At which pressure does the lattice parameter a of ReWSe4 (P-6m2) reach 3.23 Å within 0.01 Å? Determined by calculations with PBE+D3(BJ) in VASP. Only the settings 0, 0.5, 1 and 2 GPa are available for runs.

First run at 0 GPa gives 3.28 Å. The value so far is too high. Since pressure usually shortens the lattice parameters, the next setting is 1 GPa, which gives 3.25 Å. By a straight line through the last two runs, the target lies at about 1.67 GPa. Run at 2 GPa, the nearest available: 3.23 Å. That matches 3.23 Å within tolerance, and the search stops here, after three runs.

Each run above, listed in sequence:

| pressure (GPa) | a (Å) |
|---|---|
| 0 | 3.28 |
| 1 | 3.25 |
| 2 | 3.23 |